The aim is to find, among 10 crystals of space group Pm, a crystal whose effective hole mass is 0.366 mₑ to within 0.020 mₑ. The effective hole mass was computed with LDA in CP2K, one candidate at a time. For each candidate, the minimum direct gap is already known from earlier calculations, as listed below.

| candidate | minimum direct gap (eV) |
|---|---|
| Al2GaBN4 | 3.981 |
| Zr3TiSe2O6 | 0.959 |
| Mo2SeS3 | 1.501 |
| AlGa4In3N8 | 0.855 |
| Ga4Te2SeS | 0.565 |
| Al8As5P3 | 1.331 |
| ZnCd2HgS4 | 0.588 |
| Mg2CdSn5Se8 | 0.556 |
| Sc2GaAsN4 | 1.262 |
| Sb4Se3S3 | 0.920 |

For crystals of space group Pm, earlier results indicate that the effective hole mass is mostly larger where the minimum direct gap is larger. The choice of candidates follows this trend. We started with Ga4Te2SeS, which gives 0.242 mₑ. Since the result is too low, we moved to a larger minimum direct gap and calculated Zr3TiSe2O6 (0.959 eV), obtaining 0.533 mₑ. Fitting a straight line to the last two results gives a minimum direct gap of about 0.733 eV for the target. The next candidate is AlGa4In3N8 (0.855 eV), the nearest one remaining, which gives 0.359 mₑ. This crystal satisfies the target of 0.366 mₑ, which ends the search.